Using HSE06 as run in VASP, calculations are performed for CdSe (wurtzite) at several values of the share of Cd replaced by Hg until its lattice parameter a lies within 0.0009 Å of 4.3671 Å. It should be kept in mind that the runs are restricted to the settings 0, 16.7, 66.7 and 83.3 %.

At 16.7 %, the first run gives a value of 4.3533 Å. Because the result is too low and a single run cannot reveal the direction to take, a further calculation follows at 66.7 %. It gives 4.3646 Å. By a linear estimate from the two most recent runs, the target lies at about 78 %. The calculation at the nearest available setting, 83.3 %, gives 4.3668 Å. This is close enough to the target to end the search, which took three runs in total.